Biaxial strain in the (100) plane needed to reach a target volume per atom in CsRbFe4As4 (Cmmm)

The task is to find the biaxial strain in the (100) plane at which CsRbFe4As4 (Cmmm) has a volume per atom of 20.755 Å³, to within 0.060 Å³. The calculations use PBE in the unnamed code. The data set covers the settings -3.6, -2.4, -1.2 and 0 % and no others.

At 0 %, the starting point, the result is 21.525 Å³. Because stretching a crystal usually gives it more volume, a result that is too high tells us which side to search on. The next run uses -2.4 % and gives 20.777 Å³. Since this lies within the tolerance, the search is finished.